**Search over strain along [0001] under uniaxial stress for a target volume per atom in CrIn2O6 (P-31m)**

This entry records the search for the strain along [0001] under uniaxial stress at which the volume per atom of CrIn2O6 (P-31m) reaches 11.023 Å³, within 0.010 Å³. Each run is a PBEsol calculation performed in VASP. Calculations are available only at the following settings: -3, -1.5, 0, +1.5 and +3 %.

Starting at 0 %, the value obtained is 11.164 Å³. So far the result is too high. It is known that stretching a crystal usually gives it more volume. The search therefore moves to -1.5 %, which yields 11.092 Å³. The straight line defined by the last two runs meets the target at approximately -2.9 %. The next run is therefore made at -3 %, the nearest available setting, giving 11.020 Å³. This value meets the target of 11.023 Å³ within the tolerance, which concludes the search.